This search covers 8 crystals of the CsCl type. The target is a volume per atom of 19.72 Å³, with a tolerance of 0.60 Å³, and I calculate the candidates singly with BLYP in GPAW. The candidates are listed below with their known values of mean atomic mass.

| candidate | mean atomic mass (u) |
|---|---|
| YHg | 144.7 |
| AlO | 21.5 |
| NaCl | 29.2 |
| InPd | 110.6 |
| AlRu | 64.0 |
| TiSe | 63.4 |
| CuO | 39.8 |
| PbTe | 167.4 |

I used a trend from earlier results for crystals of the CsCl type. Those with a higher mean atomic mass mostly also have a larger volume per atom. The first calculation, for TiSe, gives 17.50 Å³. The value is too low. So the next pick is AlRu, whose mean atomic mass is higher, at 64.0 u. It gives 14.02 Å³. The result for AlRu moved away from the target, against the rule of thumb, so the mean atomic mass is not all that counts. I continue the search. Since the result is too low, I moved to YHg, whose mean atomic mass is higher at 144.7 u. The result is 27.15 Å³. From a linear estimate over the last two runs, the mean atomic mass should be about 99.0 u. The closest remaining candidate is InPd at 110.6 u, which gives 19.46 Å³. With this result, I have found the crystal I was looking for, after four runs.